Our goal is a minimum direct gap of 6.200 eV, within 0.200 eV, among 10 crystals that contain oxygen. We compute the minimum direct gap of one candidate after another with r2SCAN+D3(BJ) in GPAW 26.7.0.

Below we list the mean atomic mass of the candidates, known beforehand.

```
candidate   structure  mean atomic mass (u)
Mg3H4O5         P-3m1                    13
NbCl3O       P4_2/mnm                    43
LiBe2BO3F2        R32                    14
TiN2O6F2        P-3m1                    19
AgBiCl2O         Cmcm                    81
Sb2S2O           C2/m                    65
Bi2Se2O        P4/nmm                   118
H2O            C222_1                     6
ZnSn5O6            Pm                    63
CdH2O2          P-3m1                    29
```

The choice follows a trend seen in earlier results for crystals that contain oxygen. Those with a higher mean atomic mass mostly have a smaller minimum direct gap.

For TiN2O6F2, our first candidate, the minimum direct gap is 1.671 eV.

The result falls short, so we pick H2O, whose mean atomic mass is lower at 6 u. We obtain 6.166 eV.

This crystal meets the requirement, and we end the search.